## A target Debye temperature among crystals of three elements

The aim is a Debye temperature of 544.69 K, within 20.00 K, among 10 crystals of three elements. Each candidate gets its own SevenNet-0 calculation in SevenNet. Previous calculations give these mean nearest-neighbour distances for the candidates.

```
candidate,structure,mean nearest-neighbour distance (Å)
MgCoTe4,P2_1/c,2.6473
GaAlN2,P3m1,1.9239
TiSiC2,Cm,1.9374
Ca6ZrO8,Fm-3m,2.2835
Ni3RuSi8,Cmmm,2.3628
Al3InO6,C2/m,1.8449
BSbO4,P3_121,1.5540
HfZn3Al3,R-3m,2.8254
Sc3AlN4,Pm-3m,2.2108
CaMgSe2,P4/mmm,2.8686
```

For crystals of three elements, past results show a larger mean nearest-neighbour distance usually together with a lower Debye temperature. Candidates are picked accordingly.

For Ni3RuSi8, the first candidate, the calculated Debye temperature is 242.29 K. Too low. Next is Al3InO6, which has a smaller mean nearest-neighbour distance (1.8449 Å), giving 611.79 K. A linear estimate from the last two results places the target near a mean nearest-neighbour distance of 1.9389 Å. The closest remaining candidate is TiSiC2 (1.9374 Å), which gives 611.80 K. The result for TiSiC2 moved away from the target, against the rule of thumb, so mean nearest-neighbour distance is not all that counts. The search goes on. With the value too high, Sc3AlN4 comes next for its larger mean nearest-neighbour distance of 2.2108 Å, and it gives 807.64 K. This goes the wrong way, with Sc3AlN4 further from the target than the previous candidate. More than mean nearest-neighbour distance matters here, and the search carries on. With the value too high, Ca6ZrO8 comes next for its larger mean nearest-neighbour distance of 2.2835 Å, and it gives 558.01 K. That matches the target within tolerance, and the search ends with this crystal.